## Selection of a crystal with a prescribed work function from sheets that contain tin

This entry documents a search among 13 sheets that contain tin for a work function of 5.696 eV (tolerance 0.030 eV), evaluating candidates individually with PBE+D3(BJ) in VASP.

Earlier calculations give the following values of mean nearest-neighbour distance for the candidates.

```
candidate,form,mean nearest-neighbour distance (Å)
MoSnS4,2 layers,2.447
ZrSnSe3S,single layer,2.621
TiSnSe3S,2 layers,2.542
VSnSe4,2 layers,2.527
TiSnSe4,single layer,2.600
ZrSnTe4,single layer,2.910
TaVSnS6,single layer,2.439
VSnS4,single layer,2.414
Ti2Sn2SeS7,single layer,2.471
VSn2Se3S3,2 layers,2.496
Zr2Sn2Se7S,2 layers,2.651
NbSn2Se6,2 layers,2.635
Zr2HfSnTe8,2 layers,2.878
```

The choice of candidate is guided by earlier results for sheets that contain tin: where the mean nearest-neighbour distance is larger, the work function is mostly smaller.

For MoSnS4, the first crystal calculated, the work function is 5.886 eV. To bring the result down, a crystal with a larger mean nearest-neighbour distance is chosen, namely TiSnSe3S at 2.542 Å, and it yields 5.691 eV. As the result falls within the tolerance, this crystal is the one the search was for.